To find a crystal among 12 cadmium-doped crystals with a substitution energy of -0.6 eV to within 0.1 eV, sequential PET-OMat-S calculations were carried out in UPET.

Prior calculations supplied the distance to the site's neighbours for the candidates, which is tabulated as follows.

| candidate | crystal structure | defect | mean distance to neighbours (Å) |
|---|---|---|---|
| Au | hcp | Cd-doped, cell of 36 atoms | 2.95 |
| AlNi7 | Fm-3m | Cd-doped, cell of 32 atoms | 2.58 |
| In2AsP | P3m1 | Cd-doped, cell of 36 atoms | 2.63 |
| Hg3Te2S | P3m1 | Cd-doped, cell of 24 atoms | 2.84 |
| AlIn2Sb3 | P3m1 | Cd-doped, cell of 36 atoms | 2.82 |
| Ga3SbAsP | P3m1 | Cd-doped, cell of 24 atoms | 2.60 |
| SnSbPS6 | R3 | Cd-doped, cell of 36 atoms | 2.76 |
| ZnCu2SiS4 | Pmn2_1 | Cd-doped, cell of 32 atoms | 2.55 |
| AlGaIn2O6 | P-6m2 | Cd-doped, cell of 30 atoms | 2.32 |
| Al3Cu | P-3m1 | Cd-doped, cell of 36 atoms | 2.87 |
| Bi2Sb2Te5Se | – | Cd-doped, sheet, cell of 20 atoms | 3.13 |
| CsCaCl3 | Cmmm | Cd-doped, −1.5% biaxial strain in the (110) plane, cell of 30 atoms | 2.66 |

Candidates were chosen according to earlier findings for cadmium-doped crystals, in which a larger distance to the site's neighbours mostly accompanied a lower substitution energy.

First, 2.4 eV was obtained for Cd-doped AlNi7. To lower the result, we selected Cd-doped Au, whose distance to the site's neighbours of 2.95 Å was larger, and obtained -0.7 eV. This crystal was accordingly the one sought, and no further candidates were examined after two runs.